**Setting the strain normal to the plane of MgZn2CdO4 (R3m) through the choice of biaxial strain in the (0001) plane**

We want the biaxial strain in the (0001) plane at which MgZn2CdO4 (R3m) has a strain normal to the plane of 1.24 %, to within 0.10 %. The runs use SevenNet-0 in SevenNet 0.13.0. The available settings are -1.5, -0.75, +0.75 and +1.5 %. There are no runs at any other setting.

The first run is at −0.75 % and gives 0.59 %.

Current value: too low. The physics says that a crystal that is stretched in a plane usually gets thinner across it, so the next setting is −1.5 %, and it yields 1.18 %.

That is close enough to 1.24 %, within the tolerance, so the search ends after two runs.